The mean nearest-neighbour distance of NbSe2 (P6_3/mmc) should come to 2.600 Å, within 0.001 Å. Runs with PBE+D3(BJ) in VASP search for the biaxial strain in the (0001) plane that gives it. Calculations can be done at -1, -0.5, 0, +0.5 and +1 % and at no other settings.

The search starts at 0 %, which gives 2.593 Å.

The current result is too low. This points to +1 %, because stretching a crystal usually moves its atoms apart, and the run at +1 % gives 2.600 Å. This is within tolerance of the target, so the search ends.